Screening crystals that contain gallium for a given longitudinal speed of sound

My goal was to find, among 13 crystals that contain gallium, one whose longitudinal speed of sound comes to 3.20 km/s within 0.10 km/s. I ran SevenNet-0 calculations in SevenNet 0.13.0 for one candidate at a time.

Earlier calculations give the mean nearest-neighbour distance for each candidate, as follows:

```
candidate,structure,mean nearest-neighbour distance (Å)
LuAlGaInO6,Cm,1.938
GaBiO3,P6_3/mmc,2.046
Ga2GeS,I-42d,2.457
AlGaAuSb3,Imm2,2.690
GaIn3Sb4,Pm-3m,3.035
Al2Ga5SbAs6,R3m,2.490
Ti2GaCo3,P6_3/mmc,2.475
CsKGaAgF6,F-43m,2.231
GaInSbAs,I2_12_12_1,2.617
GaIn2BAs4,Pm,2.336
AlGaInSb3,P3m1,2.724
Al3GaSbAs2P,Pm,2.456
GdGa3O6,C2/m,1.921
```

From what we already know about crystals that contain gallium, a lower longitudinal speed of sound usually comes with a larger mean nearest-neighbour distance. That guided the next pick.

For GdGa3O6, my first calculation, I got 5.67 km/s.

Too high. Next I took AlGaInSb3, whose mean nearest-neighbour distance is larger (2.724 Å), and got 3.48 km/s.

That was too high. I tried GaIn3Sb4 next, with a mean nearest-neighbour distance of 3.035 Å, which is larger, and found 3.27 km/s.

That makes this the crystal I was after, matching 3.20 km/s closely enough.